**Selecting a crystal from films with (11-20) faces by its surface energy**

The aim of this numerical experiment is to find, among 10 films with (11-20) faces, one whose surface energy is 2.3 J/m² within 0.1 J/m². The surface energy is calculated with PBEsol in VASP, one candidate at a time.

The starting point is the mean nearest-neighbour distance of the candidates, taken from earlier calculations and given in the following table.

| candidate | crystal structure | film | mean nearest-neighbour distance (Å) |
|---|---|---|---|
| In5Sb3AsP(11-20) | R3m | 8.9 Å | 2.67 |
| LiScS2(11-20) | P-6m2 | 4.3 Å | 2.45 |
| Ga2In3As5(11-20) | R3m | 8.4 Å | 2.51 |
| CaHfO2F2(11-20) | R3m | 7.4 Å | 2.07 |
| GePb2C(11-20) | R3m | 8.2 Å | 2.26 |
| AlGaPN(11-20) | P3m1 | 5.3 Å | 1.97 |
| WMoN(11-20) | R3m | 5.7 Å | 2.01 |
| MgCdSeS(11-20) | P3m1 | 4.2 Å | 2.43 |
| SiC3(11-20) | R3m | 7.1 Å | 1.58 |
| V2SiC(11-20) | R-3m | 7.2 Å | 2.10 |

In earlier results for films with (11-20) faces, those with a larger mean nearest-neighbour distance have mostly shown a lower surface energy, and the selection of candidates relies on this.

As the first candidate we take CaHfO2F2(11-20). Its surface energy comes out at 0.8 J/m². This is too low, so the next candidate should have a smaller mean nearest-neighbour distance. We choose SiC3(11-20), whose mean nearest-neighbour distance is 1.58 Å, and obtain 2.3 J/m². With this value inside the tolerance, the crystal sought has been found, and the search ends after two runs.